The task is to pick out, from 12 crystals of space group P4/nmm, one that has a maximum atomic spin moment of 6.6 μB within 0.2 μB. We calculate the maximum atomic spin moment for a single candidate at a time with PBE+U, run in VASP.

For each candidate we also know the volume per atom from previous calculations. These values are collected in the following table.

| candidate | volume per atom (Å³) |
|---|---|
| NaLaCrO4 | 13.1 |
| LiCo2BiO4 | 13.4 |
| LiFePd2O4 | 12.6 |
| Cd2FeGeO5 | 13.5 |
| GdGa2Au2 | 20.4 |
| EuAu3Si | 21.7 |
| NaMn2BiO4 | 16.4 |
| EuPd2Sb2 | 23.7 |
| GdOs2As2 | 18.3 |
| NaLaVO4 | 13.3 |
| CsKCo2F8 | 16.2 |
| YVAgO4 | 14.4 |

For crystals of space group P4/nmm, earlier results suggest that a larger volume per atom usually goes together with a larger maximum atomic spin moment. This gives us a useful hint about which candidate to try next.

We begin with CsKCo2F8, whose maximum atomic spin moment comes out as 3.2 μB.

This is too low, so we next try a crystal with a larger volume per atom: EuAu3Si, whose volume per atom is 21.7 Å³. It gives 6.7 μB.

Since this result falls within the tolerance, we have found the crystal that matches 6.6 μB, after two runs.